We seek, among 15 sheets that contain sulfur, a crystal with a density of states near the Fermi level of 0.557 states/eV per atom to within 0.030 states/eV per atom. Each candidate is calculated in turn with LDA, using SIESTA.

The table below gives the mean nearest-neighbour distance of every candidate, taken from earlier calculations.

```
candidate          form  mean nearest-neighbour distance (Å)
TaMoS4         2 layers                                2.406
GePbSe2S2  single layer                                2.534
Cu2TeS         3 layers                                2.360
NbSnSe2S2  single layer                                2.513
VSeS           2 layers                                2.368
Ta2SnS6    single layer                                2.482
Ta2PdS6        2 layers                                2.383
CuS        single layer                                2.275
VSnS4      single layer                                2.386
TaWS4          2 layers                                2.411
TiVS4      single layer                                2.345
HfPtTe2S2  single layer                                2.518
NbS2           4 layers                                2.454
MnS        single layer                                2.208
TaSnSe2S2  single layer                                2.507
```

Earlier results for sheets that contain sulfur show that those with a larger mean nearest-neighbour distance mostly have a lower density of states near the Fermi level. This guides the choice among the candidates.

Taking NbSnSe2S2 as the first candidate, we obtain a density of states near the Fermi level of 0.402 states/eV per atom.

Since the result falls short of the target, we turn to a smaller mean nearest-neighbour distance and take NbS2, with 2.454 Å, which gives 0.566 states/eV per atom.

With this value inside the tolerance, the crystal in question has been found.